## Finding the shear strain between [1-100] and [0001] that gives TaNbN2 (P-6m2) the wanted mean nearest-neighbour distance

The question is at which shear strain between [1-100] and [0001] the mean nearest-neighbour distance of TaNbN2 (P-6m2) reaches 2.176 Å, within 0.002 Å. I answered it with PET-OMAD-S calculations in UPET 0.3.1. The calculations can only be done at 0, +1.8, +3.6 and +5.4 %. Any answer has to come from that set.

At 0 %, the first calculation comes out at 2.191 Å.

That first value was too high, and because it came from the setting at the edge of the range, there's just one direction left to try. +1.8 % came next and gave 2.176 Å. That sits within the tolerance of the target, so no further runs are needed. Total: two runs.